The formation energy of PtW3 (Pm-3n) as a function of share of W replaced by Ta: locating a target value

We want to find the share of W replaced by Ta at which PtW3 (Pm-3n) has a formation energy of −0.2384 eV/atom, to within 0.0200 eV/atom. The calculations are done with BEEF-vdW in VASP. Keep in mind that calculations are possible at 0, 16.7, 66.7, 83.3 and 100 % and at no other settings.

The first run, at 0 %, gives 0.0539 eV/atom. Because the opening run was made at an extreme setting and already gave a value that is too high, the search can only move in one direction. We continue with 16.7 %, which yields −0.0186 eV/atom. The last two runs, joined by a straight line, point to roughly 67 %. At 66.7 %, the nearest setting available, the result is −0.2350 eV/atom. That meets the target of −0.2384 eV/atom: at 66.7 % the result is −0.2350 eV/atom. The search took three runs.